**Strain along [110] under uniaxial stress needed for a given density in SiC (zinc blende)**

We look for the strain along [110] under uniaxial stress that brings the density of SiC (zinc blende) to 3.18 g/cm³, within 0.01 g/cm³, using PBEsol calculations in GPAW. Only the settings -2, -1, 0, +1 and +2 % are available for runs.

First run: 0 %, giving 3.20 g/cm³. So far the value is too high, and stretching a crystal usually lowers its density. Hence the next run uses +2 %. Result: 3.16 g/cm³. The last two runs give a linear estimate of about +1.0 %. At +1 %, the nearest available setting, the result is 3.18 g/cm³. The result is close enough to 3.18 g/cm³, and the search is complete after three runs.